## The ionisation energy across films with (001) faces: locating a target value

For 11 films with (001) faces, the ionisation energy is computed candidate by candidate with PBE in CP2K 2026.2 until one reaches 5.140 eV within 0.070 eV. Input structures were relaxed with PBEsol in a separate step. Earlier calculations give the band gap of each candidate:

```
candidate       crystal structure    film  band gap (eV)
CdSnO3(001)                  Pnma   5.5 Å            0.9
PdPtSe2S2(001)             P2_1/c  11.2 Å            0.2
ZnSn2O5(001)                 Cmcm  15.4 Å            0.8
ScNbO4(001)                  P2/c   5.1 Å            2.8
MoPbO4(001)                I4_1/a   9.0 Å            2.4
ZnO(001)                rock salt  17.1 Å            0.8
ZrS2(001)                  P2_1/c   9.3 Å            1.1
CsReN2F2(001)                C2/c   6.1 Å            1.8
PbI2(001)                  rutile   7.1 Å            1.6
ScAlO3(001)                  Pnma   9.8 Å            3.6
TiWO4(001)                 P2_1/c   9.8 Å            0.2
```

The selection is guided by earlier results for films with (001) faces: in these, band gap and ionisation energy mostly increase together.

Initial candidate: ZrS2(001), with 5.438 eV.

Since the result is too high, the next candidate has a smaller band gap. ZnSn2O5(001), with 0.8 eV, gives 6.477 eV.

The value for ZnSn2O5(001) does not follow the expected dependence on band gap. The search proceeds with the remaining candidates. The next candidate, PdPtSe2S2(001), has a smaller band gap of 0.2 eV, chosen because the last result was too high. Its result is 5.093 eV.

This crystal is therefore identified as the one sought, and no further candidates are examined.